### Effect of biaxial strain in the (11-20) plane on the volume per atom of Zr2HfCN2 (P3m1)

The question is which biaxial strain in the (11-20) plane brings the volume per atom of Zr2HfCN2 (P3m1) to 12.287 Å³, within 0.030 Å³. It is answered with PBE in CP2K. The data set covers -3, -2, -1 and 0 % and no other settings.

The first run, at 0 %, gives 12.360 Å³. So far the result is too high. We know that stretching a crystal usually gives it more volume. This points to −2 %, which gives 12.021 Å³. Since the target lies between the runs at −2 % and 0 %, we try −1 %. The result is 12.189 Å³. No setting meets the target. −1 % and 0 % are neighbours, and the target of 12.287 Å³ lies between their results. Neither result is within the tolerance. The closest is 0 %, with 12.360 Å³. A straight line between the two results reaches 12.287 Å³ at about −0.4 %.